## A crystal of required bulk modulus, sought among crystals of space group Pmmm that contain copper

The task is to find, among 9 crystals of space group Pmmm that contain copper, one with a bulk modulus of 191 GPa to within 3 GPa. Candidates are calculated one by one with SevenNet-l3i5 in SevenNet 0.13.0. The mean nearest-neighbour distance of each candidate is known from earlier calculations and is listed below.

```
candidate	mean nearest-neighbour distance (Å)
CoCu3	2.49
Al8CuPtRu6	2.57
Al4CoNi2Cu	2.50
GaCuAgPt	2.66
Cu3Pd3Si2	2.59
Ti2CoCu2Pt2Ru	2.61
Zn4Cu2AuRh	2.62
Ti2AlCu	2.70
CoCuRu2	2.58
```

The choice is guided by earlier results for crystals of space group Pmmm that contain copper, in which a larger mean nearest-neighbour distance is mostly accompanied by a lower bulk modulus.

The search begins with GaCuAgPt, which gives 144 GPa.

With the result below the target, Al8CuPtRu6 follows, having a mean nearest-neighbour distance of 2.57 Å, which is smaller. Its result is 177 GPa.

The result falls short of the target. The next candidate is therefore Al4CoNi2Cu, whose mean nearest-neighbour distance is smaller at 2.50 Å, and it yields 158 GPa.

Al4CoNi2Cu does not follow the expected tendency: its result moves away from the target, so factors other than the mean nearest-neighbour distance play a part. With the result below the target, CoCu3 follows, having a mean nearest-neighbour distance of 2.49 Å, which is smaller. Its result is 191 GPa.

As the value meets the target of 191 GPa within the tolerance, the search ends with this crystal.